Here we search for the pressure that gives CoRuSi4 (R-3m) a lattice parameter a of 3.7089 Å, within 0.0060 Å, using PBEsol in VASP 6.6.1. The choice is limited to 0, 5, 10 and 20 GPa, the only settings at which runs can be made.

The first run, at 0 GPa, gives 3.7412 Å. The current value is too high. Since pressure usually shortens the lattice parameters, we choose 10 GPa, and the result is 3.6790 Å.

Draw a straight line through the last two results: it hits the target near 5.2 GPa. The nearest setting we can use is 5 GPa, and it gives 3.7091 Å. This is within the tolerance, so the search stops here.